The task is to find the biaxial strain in the (001) plane at which ZrHfO4 (Cmmm) has a minimum direct gap of 6.467 eV, to within 0.009 eV. The calculations use GLLB-SC in GPAW. All structures were first relaxed with PBE. Only then were the listed properties calculated, with a different method. Calculations are available only at the following settings: 0, +0.5, +1 and +1.5 %.

We begin at 0 %, where the calculation gives 6.592 eV. The search began at one boundary of the settings, where the value proved too high. Moving to the only side left, it tries +0.5 % and finds 6.529 eV. The last two results, joined by a straight line, reach the target at about +0.99 %. Taking the nearest available setting, +1 %, gives 6.469 eV. The value is within the tolerance, which completes the search after three runs.